Objective: the share of Ge replaced by C at which SiGe (Cmc2_1) has a volume per atom of 14.001 Å³, to within 0.300 Å³. Method: SevenNet-l3i5 as implemented in SevenNet 0.13.0. Calculations are available only at the following settings: 0, 16.7, 66.7, 75 and 100 %.

An initial run at 16.7 % gives 21.028 Å³. Since the value is too high and its dependence on the setting is unknown, a second point at 75 % is calculated: 13.809 Å³. This agrees with the target within the tolerance. The search ends after two runs. Interpolating between the calculated points, 14.001 Å³ is reached at about 73.45 %.